The question is which of 11 crystals that contain ruthenium has a density of states near the Fermi level of 0.63 states/eV per atom, within 0.04 states/eV per atom. We calculate the density of states near the Fermi level one candidate at a time with r2SCAN in VASP 6.6.1. All structures used here come from an earlier relaxation with PBEsol.

We already have the mean atomic mass for all candidates, as shown in the table.

| candidate | structure | mean atomic mass (u) |
|---|---|---|
| IrRuGePb | P4mm | 143.28 |
| Ru2Si | P6_3/mmc | 76.74 |
| SrCaTaRuO6 | F-43m | 50.57 |
| AlRu7 | I4/mmm | 91.81 |
| Ta2FeRu | P4/mmm | 129.70 |
| Ti2Ta2NbRu5 | P4/mmm | 105.59 |
| YRu2Si2 | I4/mmm | 69.44 |
| La2ScRuO6 | P4/mmm | 51.98 |
| Ru4Si3Ge | Pm | 70.15 |
| NiRu | Pmm2 | 79.88 |
| ZrRuB | P-62m | 67.70 |

For crystals that contain ruthenium, earlier results point to a trend: the mean atomic mass and the density of states near the Fermi level mostly rise together. So a higher mean atomic mass suggests a higher density of states near the Fermi level, and we pick accordingly.

For the first candidate, La2ScRuO6, the density of states near the Fermi level is 0.20 states/eV per atom.

Too low. Next is AlRu7, whose mean atomic mass is higher at 91.81 u, and it gives 1.07 states/eV per atom.

A straight line through the last two results puts the target at a mean atomic mass of about 71.67 u. Of the crystals left, Ru4Si3Ge comes nearest, at 70.15 u, and it gives 0.64 states/eV per atom.

This crystal fits the requirement, which wraps up the search after three runs.